Finding the pressure at which LiLaTi2O6 (I-42m) reaches a given band gap

The question is at which pressure the band gap of LiLaTi2O6 (I-42m) reaches 3.07 eV, within 0.01 eV. I answered it with mBJ calculations in VASP. Before these calculations, the structures were relaxed with r2SCAN, a different method. The setup allows runs at 0, 3, 6 and 9 GPa and at no other settings.

Run one, at 0 GPa: 3.02 eV.

With the first run at the limit of the range giving a value that was too low, every remaining setting lies on one side of it. Next in line was 3 GPa, which gave 3.07 eV.

This meets the target of 3.07 eV within the tolerance, and the search stops after two runs.